The question here is which of 11 films that contain magnesium reaches an ionisation energy of 4.833 eV, give or take 0.200 eV. We calculated the ionisation energy one candidate at a time, using r2SCAN in VASP. For the crystal structures we relied on a previous relaxation done with PBE.

Earlier calculations give us the band gap of each candidate, listed in the following table.

| candidate | crystal structure | film | band gap (eV) |
|---|---|---|---|
| CaMg2Bi2(11-20) | P-3m1 | 9.6 Å | 1.03 |
| MgBeO2(11-20) | P3m1 | 9.1 Å | 4.12 |
| MgO(001) | rock salt | 12.7 Å | 4.24 |
| MgCd2Te3(11-20) | P3m1 | 9.3 Å | 2.15 |
| Mg5CdO6(100) | C2/m | 4.6 Å | 0.31 |
| MgTiO3(001) | C2/m | 17.8 Å | 2.53 |
| SrMg2N2(11-20) | P-3m1 | 7.3 Å | 1.03 |
| MgBe2Pb2S5(100) | C2/m | 6.4 Å | 1.01 |
| MgHf2O5(010) | Cmcm | 10.4 Å | 4.11 |
| Mg2As2O7(110) | C2/m | 5.2 Å | 3.76 |
| MgZnO2(110) | P4/mmm | 8.6 Å | 1.75 |

To pick candidates, we used a trend from earlier results for films that contain magnesium. There, a larger band gap mostly comes with a higher ionisation energy.

We started with SrMg2N2(11-20), which gives 3.432 eV. The value is below the target, so we picked MgCd2Te3(11-20), which has a larger band gap (2.15 eV). Its result is 5.760 eV. The linear estimate from the last two results is a band gap of about 1.70 eV. We chose MgZnO2(110), the nearest of those left at 1.75 eV, and got 4.767 eV. This matches 4.833 eV within the tolerance, so the search is over.